Calculations with PBE in GPAW are used to find the pressure at which the change in volume per atom of Rb2Sn2H5Br (P4/mmm) is −9.06 %, within 0.50 %. The available runs are restricted to 1, 2, 3 and 4 GPa, and no intermediate settings can be computed.

The initial run is made at 3 GPa and yields −12.26 %. The value falls short of the target. Since one run does not indicate the direction of change, a second calculation is made at 1 GPa. It gives −5.56 %. A linear estimate from the last two runs gives about 2.0 GPa. Since 2 GPa is the nearest available setting, it is used next, yielding −9.28 %. The target, −9.06 %, is thus reached within the tolerance after three runs.